## What biaxial strain in the (0001) plane gives Pb4Te2SeS (R3m) the density we want?

The aim is to find the biaxial strain in the (0001) plane that gives Pb4Te2SeS (R3m) a density of 8.33 g/cm³, within 0.01 g/cm³. This is worked out with a series of calculations using LDA in VASP. Results can be obtained for 0, +1, +2 and +3 % and nothing in between.

A first calculation at 0 % yields 8.47 g/cm³.

With the current value too high, we can use a simple physical fact. Stretching a crystal usually lowers its density. Following this, the search moves to +2 % and obtains 8.33 g/cm³.

That is within the tolerance, so the search ends here after two runs.